**Tuning the lattice parameter c of SiO2 (rutile): a search over share of Si replaced by Ti**

The lattice parameter c of SiO2 (rutile) is calculated at several values of share of Si replaced by Ti with PBE in VASP, until it reaches 2.909 Å to within 0.010 Å. Runs can be carried out at 0, 25, 50, 75 and 100 %, and nowhere in between.

At 25 %, the first calculation gives 2.776 Å. As the result is too low and the direction is not yet known, a further run is made at 0 %. This gives 2.693 Å. A straight line through the last two runs reaches the target at about 65 %. The nearest available setting is 75 %, which gives 2.914 Å. The result is within the tolerance, and no further runs are needed.

Below is the full set of runs, listed in the order performed.

| share replaced (%) | c (Å) |
|---|---|
| 25 | 2.776 |
| 0 | 2.693 |
| 75 | 2.914 |